## Density of ZrHfO4 (P-4m2) as a function of strain along [001] under uniaxial stress

This search finds the strain along [001] under uniaxial stress that brings the density of ZrHfO4 (P-4m2) to 8.34 g/cm³, with a tolerance of 0.01 g/cm³. All runs were done with PBEsol in CP2K. Only the settings 0, +1, +2 and +3 % can be used here, so any value in between has to be judged from these runs.

Starting at 0 %, we obtain 8.41 g/cm³.

At this point the result is too high. It is known that stretching a crystal usually lowers its density. Following that, the next run uses +1 %, and the value there is 8.34 g/cm³.

That result is close enough to the target, and the search ends.